Finding the shear strain between [1-100] and [0001] that gives Na2ReMoO6 (R-3) a chosen mean nearest-neighbour distance

We want to know at which shear strain between [1-100] and [0001] the mean nearest-neighbour distance of Na2ReMoO6 (R-3) reaches 2.0293 Å, within 0.0005 Å. We answer this with SevenNet-0 calculations in SevenNet. Runs are available at 0, +1.2, +2.4 and +3.6 % and at no other settings.

We begin at +3.6 % and obtain 2.0187 Å. With the starting setting at the edge of what is available and its result below the target, the search can only proceed in one direction. It moves to +2.4 %, where the calculation returns 2.0236 Å. A straight line through the last two runs reaches the target at about +1.0 %. The nearest available setting is +1.2 %, which gives 2.0268 Å. From the last two results, a linear estimate places the target at roughly +0.3 %. The run at 0 %, the nearest available setting, yields 2.0295 Å. That is within the tolerance, and the search stops here, after four runs in total.